**Picking one of the crystals that contain aluminium by its formation energy**

Using SevenNet-0 in SevenNet, the formation energy of 8 crystals that contain aluminium is calculated one at a time until one comes to -0.4583 eV/atom, within 0.0900 eV/atom. The table below lists the volume per atom for each candidate, taken from earlier calculations.

\begin{tabular}{lrr}
\hline
candidate & structure & volume per atom (Å³) \\
\hline
Al3In3SbAs3P2 & P31m & 26.3 \\
Al2InBN4 & Cm & 10.6 \\
LiTi2AlO6 & P4/mmm & 11.2 \\
Hf2Al3Au3 & Amm2 & 17.7 \\
LiAlO2 & P6\_3/mmc & 10.0 \\
AlCoCu2 & P-3m1 & 12.4 \\
VAlBi & P3\_112 & 19.3 \\
Al2Ga4As3P3 & Cm & 22.2 \\
\hline
\end{tabular}

The choice was guided by earlier results for crystals that contain aluminium, where those with a larger volume per atom mostly had a higher formation energy.

1. First came LiAlO2. Its formation energy came out at -2.5545 eV/atom.
2. Too low, so the search moved to a larger volume per atom. The next candidate, VAlBi with 19.3 Å³, gave 0.2605 eV/atom.
3. A linear estimate from the last two results points to a volume per atom of about 16.9 Å³. I took Hf2Al3Au3, the nearest of those left with 17.7 Å³, and got -0.5007 eV/atom.

That matches the target of -0.4583 eV/atom within the tolerance, so this is the crystal I was looking for. It took three runs to find it.